Aim of these runs: find the strain along [0001] under uniaxial stress at which the transverse strain of Ti3V2Ge3 (P6_3/mcm) comes to -0.190 % within 0.020 %. Method: PBE, program: CP2K 2026.2. My calculations are restricted to -1.6, -0.8, +0.8 and +1.6 %, so the answer has to come from those runs.

First run at +0.8 %: -0.090 %.

The last result is too high, and a crystal that is stretched in one direction usually shrinks across it. I therefore chose +1.6 % as the next setting. Result: -0.176 %.

Close enough to -0.190 %. I stop the search after two runs.